For ZrHf3CN3 (Pmm2), the density is to be brought to 12.20 g/cm³ within 0.03 g/cm³ by choosing the biaxial strain in the (001) plane. Runs use PET-MAD-S 1.6 in UPET. No setting other than -3, -2, -1 and 0 % can be run.

At -1 %, the first calculation gives 11.94 g/cm³.

-3 % is tried next because the value so far is too low and stretching a crystal usually lowers its density. The result is 12.26 g/cm³.

With the target between the results at -3 % and -1 %, the run at -2 % comes next and gives 12.10 g/cm³.

No available setting reaches 12.20 g/cm³ within the tolerance. The target sits between the neighbouring settings -3 % and -2 %, and a straight line between their results meets it at about -2.6 %. The nearer of the two is -3 %, which gives 12.26 g/cm³.